Of 11 crystals that contain germanium, which reaches an effective electron mass of 0.347 mₑ, within 0.020 mₑ? Calculations with GLLB-SC in GPAW answer this, one candidate at a time. Before these calculations, each structure was relaxed with HSE06.

The minimum direct gap of each candidate, known from earlier calculations, is listed below.

| candidate | minimum direct gap (eV) |
|---|---|
| ZnGeO3 (R-3) | 4.707 |
| SiGe (P-6m2) | 1.093 |
| Si3Ge3N8 (C2) | 4.985 |
| Si3Ge3N8 (R3) | 5.074 |
| Ge2Bi2Te5 (Cm) | 0.768 |
| Cd4SiGeO8 (P2/m) | 2.433 |
| MgGeAs2 (I-42d) | 1.599 |
| GeS2 (I-42d) | 4.455 |
| Ge3N4 (P6_3/m) | 3.820 |
| Si3GeC2 (Cmc2_1) | 2.280 |
| SiGeO4 (I-4) | 8.559 |

Among crystals that contain germanium, those with a larger minimum direct gap have mostly had a larger effective electron mass in earlier results, and the search uses this.

First candidate: SiGeO4. Its effective electron mass comes out as 0.621 mₑ. Too high. Next is a crystal with a smaller minimum direct gap: Si3Ge3N8 (R3), at 5.074 eV. It gives 0.349 mₑ. This is within the tolerance, and the search stops at this crystal after two runs.